Among 10 crystals of space group P4/mmm, the search is for a crystal with a density of 7.812 g/cm³, allowing 0.100 g/cm³. Each candidate's density is computed in turn with MEAM in LAMMPS.

As a guide, the following table gives the mean atomic mass of each crystal, already known.

```
candidate,mean atomic mass (u)
Mn4Co3Ni,56.91
CoCu,61.24
MnFe5CoNi,56.47
MnFeCo2,57.16
Mn2FeNi,56.10
AlNi,42.84
NiPd,82.56
CoPd,82.68
Co7Cu,59.51
FeCo3,58.16
```

In crystals of space group P4/mmm, as earlier calculations show, a higher mean atomic mass mostly coincides with a higher density. The search takes this tendency as its guide. The first calculation, for Co7Cu, yields 8.825 g/cm³. Since the value is too high, the next candidate should have a lower mean atomic mass. Mn2FeNi, with 56.10 u, gives 7.858 g/cm³. That matches the target of 7.812 g/cm³, so this crystal is the one being looked for.